We determine the strain along [11-20] under uniaxial stress at which the density of Ge2SnTe3 (P-3m1) reaches 6.13 g/cm³ within 0.01 g/cm³, using PET-OMat-S calculations in UPET. Calculations are available only at the following settings: 0, +1.5, +3 and +4.5 %.

Starting at 0 %, the calculation returns 6.19 g/cm³. The result so far is too high. Given that stretching a crystal usually lowers its density, +3 % is chosen next and yields 6.13 g/cm³. This meets the target of 6.13 g/cm³ within tolerance, and the search stops.